CaC2 (I4/mmm): which biaxial strain in the (100) plane gives a mean nearest-neighbour distance of 1.7145 Å, to within 0.0010 Å? Calculations with PBEsol in SIESTA 5.4.2 should answer this. Possible settings for the runs: 0, +0.8, +1.6 and +2.4 % only.

First run at 0 %: 1.7054 Å.

As the value is too low and stretching a crystal usually moves its atoms apart, the search moves to +0.8 %. This gives 1.7145 Å.

Inside the tolerance, so search finished. Total: two runs.